**Finding the biaxial strain in the (0001) plane at which Zn3CdO4 (P3m1) reaches a target strain normal to the plane**

Which biaxial strain in the (0001) plane gives Zn3CdO4 (P3m1) a strain normal to the plane of 1.263 %, to within 0.100 %? This is determined by calculations with PBE in VASP. No settings other than -1.5, -0.75, +0.75 and +1.5 % can be run.

A first calculation at +0.75 % yields −0.692 %. The search moves to −0.75 %, because the value is too low and a crystal that is stretched in a plane usually gets thinner across it. At −0.75 % the result is 0.661 %.

A linear estimate from the last two runs puts the target near −1.42 %. The next run is at −1.5 %, the closest setting available, and gives 1.310 %. That meets the target of 1.263 %. Search complete.